At which share of Sb replaced by As does the lattice parameter b of AlGa2InSb4 (Pm) reach 4.165 Å, within 0.010 Å? We answer this with revPBE+D3(BJ) calculations in the unnamed plane-wave code. The choice is limited to 0, 25, 50, 75 and 100 %. A run at a setting in between is not possible.

The first run, at 25 %, gives 4.294 Å. We are above the target. To find the direction, we also run at 50 %. This gives 4.197 Å. The step helped, but too little. A run further on, at 75 %, gives 4.132 Å. The search ends without a match. The settings 50 % and 75 % are next to each other, and 4.165 Å lies between their results. Both miss the tolerance. 50 % comes closest, at 4.197 Å. Linear interpolation between the two gives about 62 %.